**Finding a crystal with a chosen ionisation energy among films with (11-20) faces**

Which crystal should we pick? The candidates are 11 films with (11-20) faces. The goal is an ionisation energy of 5.603 eV, within 0.050 eV. We compute the ionisation energy of each candidate separately, with r2SCAN in the unnamed code. Before these calculations, each structure was relaxed with PBEsol. From earlier calculations, we have the following values of band gap.

```
candidate          crystal structure                     film  band gap (eV)
SiGe2C(11-20)                   P3m1                    8.7 Å           0.15
HfSiC2(11-20)                      –  10 Å, Hf at the surface           1.03
MgSnAs2(11-20)                   R3m                    4.3 Å           1.53
Al2InAsP2(11-20)                P3m1                   10.0 Å           1.29
SiGe2Sn(11-20)                  P3m1          8.2 Å, H-capped           1.48
Pb3TeSeS(11-20)                 P3m1                   10.9 Å           0.81
ScGaO3(11-20)                    R3c                    5.2 Å           3.50
GaIn2As3(11-20)                 P3m1                    4.2 Å           1.85
ZnHgSeS(11-20)                   R3m                    4.1 Å           2.06
ZnHgTeSe(11-20)                  R3m                    4.3 Å           1.92
Si3GeSn2C4(11-20)                R3m                    3.4 Å           0.95
```

For films with (11-20) faces, past results show a trend. When the band gap is larger, the ionisation energy is mostly higher as well. We let this guide the search.

We begin with Si3GeSn2C4(11-20). Its calculated ionisation energy is 4.876 eV. Since the value is too low, a crystal with a larger band gap is chosen next. This is GaIn2As3(11-20), with 1.85 eV, and it gives 5.372 eV. Fit a straight line to the last two points. The target falls at a band gap of roughly 2.27 eV. We pick ZnHgSeS(11-20) (2.06 eV), the nearest one left. We get 5.900 eV. From a straight line through the last two results, we expect the target near a band gap of 1.94 eV. Among those left, ZnHgTeSe(11-20) is nearest, with 1.92 eV. There we get 5.562 eV. That is our crystal. In total we made four runs.